For GeBi2Sb2Se7 (P3m1), the biaxial strain in the (0001) plane required to bring the strain normal to the plane to −1.1 %, within 0.1 %, was established by a series of rVV10 calculations with the unnamed plane-wave code. The search is limited to the values -1, -0.5, +0.5 and +1 %, at which calculations can be performed.

A first run at −0.5 % gave 0.5 %.

The value obtained so far was too high. Since a crystal that is stretched in a plane usually gets thinner across it, the search moved to +1 %, which gave −1.1 %. The target of −1.1 % is thus met within the tolerance, and the search was concluded after two runs.